Question: at which strain along [0001] under uniaxial stress does the Fermi velocity of InAg (P3m1) reach 9.414 ×10⁵ m/s, within 0.004 ×10⁵ m/s? Calculations with revPBE in Quantum ESPRESSO are used to answer it. The geometries had been relaxed with r2SCAN before the present calculations. The available settings are restricted to -0.8, 0, +0.8 and +1.6 %.

Starting point: 0 %, with a result of 9.404 ×10⁵ m/s. This is below the target. One run does not show which direction raises the value, so a second run is made at +0.8 %. It gives 9.357 ×10⁵ m/s.

Since the result moved away from the target, the search turns to -0.8 %. It gives 9.416 ×10⁵ m/s. This is within the tolerance of the target, and the search stops after three runs.